### Searching crystals of space group C2/m for a target shear modulus

Among 14 crystals of space group C2/m, one with a shear modulus of 75.4 GPa (tolerance 5.0 GPa) is wanted. Candidates are calculated singly with PET-OMAD-S in UPET. The volume per atom of each candidate is known from earlier calculations:

```
candidate    volume per atom (Å³)
Sc3AlGa2N6                  10.09
MgV2O6                      13.11
Sc10GaInN12                 11.13
Zr2Ti2SiGe                  17.61
Ti7NbN8                      9.44
TaSb2                       22.15
Tl2PbSe3                    27.03
Ta2NbW2C5                   10.70
YSc5N6                      11.68
Ta3WO8                      11.49
WAs2                        16.74
BaMg2SbAs                   28.97
Pt2RuTe6                    24.10
SiGeSn2                     27.56
```

Earlier results for crystals of space group C2/m show that those with a larger volume per atom mostly have a lower shear modulus. This guides the choice of the next candidate. For SiGeSn2, the first candidate, the calculated shear modulus is 23.4 GPa. That is too low, so a crystal with a smaller volume per atom comes next: TaSb2, with a volume per atom of 22.15 Å³. It gives 72.5 GPa. The search therefore ends here, with this crystal as the one sought.